**Finding the right substitution energy among antimony-doped crystals that contain selenium**

Which of these 10 antimony-doped crystals that contain selenium has a substitution energy of 2.5 eV, give or take 0.1 eV? We work through them one by one with PBE runs in GPAW.

Each candidate's change in volume per atom is known from previous calculations and listed below.

| candidate | crystal structure | defect | change in volume (%) |
|---|---|---|---|
| Ge3TeSeS | Cm | Sb-doped, cell of 24 atoms | 0.29 |
| Na3PSe4 | P-42_1c | Sb-doped, cell of 32 atoms | 2.15 |
| SnSeS | C2 | Sb-doped, cell of 24 atoms | 0.47 |
| MnSe | R-3m | Sb-doped, cell of 28 atoms | 2.07 |
| ZnSe | wurtzite | Sb-doped, +2% biaxial strain in the (0001) plane, cell of 36 atoms | 0.77 |
| Sn4SeS7 | R3m | Sb-doped, cell of 24 atoms | 0.40 |
| Ge2SnTe2Se | P3m1 | Sb-doped, cell of 24 atoms | 1.65 |
| KNaLi2Se2 | P4mm | Sb-doped, cell of 24 atoms | 4.14 |
| BiSeI | Pnma | Sb-doped, cell of 24 atoms | -0.47 |
| ZrSeF2 | P4/mmm | Sb-doped, cell of 32 atoms | 2.71 |

Among antimony-doped crystals that contain selenium, a larger change in volume per atom mostly goes with a higher substitution energy in earlier results. We use that to guide the choice. Run 1 is Sb-doped KNaLi2Se2, and the substitution energy comes out as 3.1 eV. The last result is above the target, so the search moves to a smaller change in volume per atom. Sb-doped ZrSeF2, with 2.71 %, gives 5.9 eV. The result for Sb-doped ZrSeF2 goes against the guide, so there is more at play than change in volume per atom. We keep going. Since the value exceeds the target, the next candidate is Sb-doped Ge3TeSeS, whose change in volume per atom is smaller at 0.29 %. Its result is 1.1 eV. From a straight line through the last two results, we'd want a change in volume per atom near 1.00 %. Sb-doped ZnSe comes nearest (0.77 %) and gives 2.4 eV. So this crystal is the one the search was after. Done after four runs.